The task is to find the biaxial strain in the (0001) plane at which MgGeN2 (P3m1) has a maximum zone-centre phonon frequency without LO shift of 789.63 cm⁻¹. A deviation of 0.80 cm⁻¹ is allowed. Each run is a calculation with PBEsol, done in SIESTA. The allowed settings are -0.5, 0, +0.5 and +1 %. We cannot run a calculation at any other setting.

We start at +0.5 %. The result is 794.22 cm⁻¹. The value exceeds the target. A second point is needed to see the trend. At −0.5 % we get 805.86 cm⁻¹.

A straight line through the last two runs reaches the target at about +0.89 %. The nearest setting available is +1 %. It gives 789.51 cm⁻¹. This meets the target of 789.63 cm⁻¹ within the tolerance. The search took three runs.